**Target in-plane stress of ScNbPb2O6 (Amm2): determination of the required biaxial strain in the (100) plane**

The biaxial strain in the (100) plane at which the in-plane stress of ScNbPb2O6 (Amm2) reaches -1.753 GPa within 0.300 GPa is sought. It is determined by PET-OMAD-S calculations with UPET. Only -2, -1, +1 and +2 % are supported as settings for new runs.

At -2 %, a value of -4.195 GPa is obtained. It is known that more stretching needs more tensile stress. With the current value too low, -1 % was therefore chosen next, and -1.911 GPa was obtained. Since the target is reached within the tolerance, the search is complete.